At which strain along [001] under uniaxial stress does the density of Sn (I4_1/amd) come to 6.82 g/cm³, within 0.01 g/cm³? We answer this with calculations using PET-OMat-S in UPET. The settings available for the runs were -1.2, 0, +1.2 and +2.4 %, and no others.

Starting with 0 %, we get 6.93 g/cm³.

The value so far is too high. Since stretching a crystal usually lowers its density, the next setting should lie on the side that corrects this, so we try +2.4 %, which gives 6.80 g/cm³.

Between 0 % and +2.4 % the result crosses the target. At +1.2 %, in that range, we get 6.86 g/cm³.

Neither +1.2 % nor +2.4 % brings the result within the tolerance, although the target of 6.82 g/cm³ lies between the two, and no setting sits between them. The best we can do is +2.4 %, which gives 6.80 g/cm³. Drawing a straight line between the two results, the target would be reached at about +2.0 %.

Below is the full list of runs from this part of the work, in chronological order.

| strain (%) | density (g/cm³) |
|---|---|
| 0 | 6.93 |
| 2.4 | 6.80 |
| 1.2 | 6.86 |